Picking one of the crystals that contain hafnium to match a formation energy

Among 13 crystals that contain hafnium, I searched for a formation energy of -0.9651 eV/atom within 0.0400 eV/atom, running PBE+D3(BJ) in GPAW 26.7.0 for one candidate at a time. Known beforehand for each candidate is its mean atomic mass:

| candidate | structure | mean atomic mass (u) |
|---|---|---|
| HfCdCl6 | R3 | 62.95 |
| HfTiBrN2Cl | Pm | 61.62 |
| HfPt2Se6 | P-3m1 | 115.83 |
| ZrHf2Se6 | C2/m | 102.45 |
| ZrHfTi2O8 | Pmm2 | 41.12 |
| ZrHfTe2Se2 | C2/m | 113.81 |
| Zr2Hf3Te4Se6 | P3m1 | 113.48 |
| ZrHfTaNbS8 | P2/m | 66.67 |
| HfSnS4 | C2/m | 70.91 |
| HfVCl8 | P2 | 51.30 |
| HfMoSe4 | P-3m1 | 98.39 |
| Zr2HfTaSe8 | P2/m | 97.80 |
| HfSiTe | P4/nmm | 111.39 |

Among crystals that contain hafnium, a higher mean atomic mass has mostly gone with a higher formation energy in earlier results, so the search uses that.

The calculated formation energy of HfPt2Se6, the first candidate, is -0.6830 eV/atom. Too high. Moving to a lower mean atomic mass, I ran ZrHf2Se6 (mean atomic mass 102.45 u) and got -1.3406 eV/atom. Linear estimate from the last two points: mean atomic mass about 110.09 u. Nearest candidate left: HfSiTe at 111.39 u. Result: -0.7845 eV/atom. Result after three runs: no hit. Based on the values so far and the search rule, the crystal being sought should have a mean atomic mass between 102.45 u and 111.39 u, but none of the untried candidates falls in that range. Closest was HfSiTe at -0.7845 eV/atom.